# Biaxial strain in the (0001) plane as a means to set the elastic constant C12 of SiSn (P-6m2)

The question is at which biaxial strain in the (0001) plane the elastic constant C12 of SiSn (P-6m2) reaches 28.64 GPa, within 0.40 GPa. Calculations with PBEsol in Quantum ESPRESSO answer it. The available runs are limited to 0, +0.75, +1.5 and +2.25 %.

A first run is made at 0 %. The result is 37.88 GPa.

Too high a result at the end of the range leaves only one direction open. The first run gave such a result. The next run therefore uses +1.5 %. It yields 32.25 GPa.

A straight line through the last two points crosses the target at about +2.46 %. The run at +2.25 %, the nearest setting, gives 28.90 GPa.

This lies close enough to the target of 28.64 GPa. The search stops after three runs.